Among 13 films with (001) faces, we look for one with an ionisation energy of 5.35 eV, to within 0.10 eV. Candidates are calculated one after another with LDA in GPAW 26.7.0. The structures used here come from an earlier relaxation with r2SCAN.

Before the search, the band gap of each candidate is known from previous calculations, as listed below.

| candidate | crystal structure | film | band gap (eV) |
|---|---|---|---|
| BaO(001) | rock salt | 5.5 Å | 2.0 |
| CsClO4(001) | F-43m | 4.0 Å | 5.5 |
| AlAs(001) | Pa-3 | 13.9 Å | 1.0 |
| HfSnO4(001) | P2_1/c | 8.0 Å | 2.2 |
| Pb3TeSe2(001) | Immm | 19.8 Å | 0.2 |
| BaTeO3(001) | P2_1/m | 6.8 Å | 3.7 |
| PbSe(001) | rock salt | 9.4 Å | 0.7 |
| AlN(001) | rock salt | 18.2 Å | 3.5 |
| CdSb(001) | Pbca | 8.5 Å | 0.7 |
| SiO2(001) | rutile | 4.0 Å | 2.1 |
| MgC2(001) | I4/mmm | 16.9 Å | 1.9 |
| SiGeO4(001) | P-42_1m | 16.8 Å | 0.9 |
| ZrGeO4(001) | I4_1/a | 7.9 Å | 3.7 |

Guide for the search: in earlier results for films with (001) faces, a larger band gap mostly came with a higher ionisation energy.

The calculation for AlN(001), the first candidate, gives 5.01 eV.

Too low, so we move to a larger band gap. For BaTeO3(001), with 3.7 eV, the result is 5.37 eV.

This crystal is the one sought, and the search ends.